### Finding the biaxial strain in its plane at which ZrHf2S6 (single layer) reaches a target minimum direct gap

This part of the report searches for the biaxial strain in its plane that gives ZrHf2S6 (single layer) a minimum direct gap of 1.10 eV, within 0.02 eV, based on calculations with PBE in GPAW. These calculations start from crystal structures which had been relaxed with PBEsol beforehand. Only the settings -2, -1, 0, +1 and +2 % were available for the runs.

The first run, at +2 %, gives 1.41 eV. Run one used an end setting and came out too high. That leaves settings on one side only. Next is 0 %, which gives 1.22 eV.

The last two runs give a straight line that meets the target at roughly -1.3 %, and the run at the closest available setting, -1 %, gives 1.11 eV. This value is sufficiently close to the target, and so no further runs were needed.